**Searching calcium-doped crystals for a chosen change in volume per atom**

The goal was to find, among 9 calcium-doped crystals, a crystal with a change in volume per atom of 1.495 %, give or take 0.100 %. Candidates were calculated one by one with MACE-MPA-0 in MACE. Earlier calculations had already given the distance to the site's neighbours of each candidate, as listed below.

| candidate | crystal structure | defect | mean distance to neighbours (Å) |
|---|---|---|---|
| LiNbO3 | R3c | Ca-doped, cell of 40 atoms | 2.34 |
| TaFePb2O6 | Fm-3m | Ca-doped, cell of 40 atoms | 2.17 |
| BaAu5 | P6/mmm | Ca-doped, cell of 36 atoms | 3.55 |
| LuScSi2O7 | C2 | Ca-doped, cell of 44 atoms | 2.36 |
| Y3ScCu4 | Im-3m | Ca-doped, cell of 32 atoms | 3.17 |
| YGa3 | Cu3Au type | Ca-doped, cell of 32 atoms | 3.02 |
| BaPbSeS | R3m | Ca-doped, cell of 28 atoms | 2.99 |
| YSc2N3 | Immm | Ca-doped, cell of 30 atoms | 2.42 |
| Lu4Sb3P | Pm-3m | Ca-doped, cell of 32 atoms | 3.03 |

Among calcium-doped crystals, a larger distance to the site's neighbours had mostly gone together with a smaller change in volume per atom in earlier results. The search made use of this. The search began with Ca-doped TaFePb2O6, which gave 3.009 %. The value was too high, pointing to a larger distance to the site's neighbours. The next candidate, Ca-doped YSc2N3 with 2.42 Å, gave 0.170 %. A linear estimate from the last two results pointed to a distance to the site's neighbours of roughly 2.30 Å. The closest candidate left was Ca-doped LiNbO3 (2.34 Å), which gave 2.392 %. Too high, and the search moved to a larger distance to the site's neighbours, choosing Ca-doped LuScSi2O7 (2.36 Å), which gave 2.223 %. That was where the search stopped. Both the earlier results and the guiding rule pointed to a distance to the site's neighbours between 2.36 Å and 2.42 Å, but none of the remaining candidates sat in that window. Ca-doped LuScSi2O7 had come closest, at 2.223 %.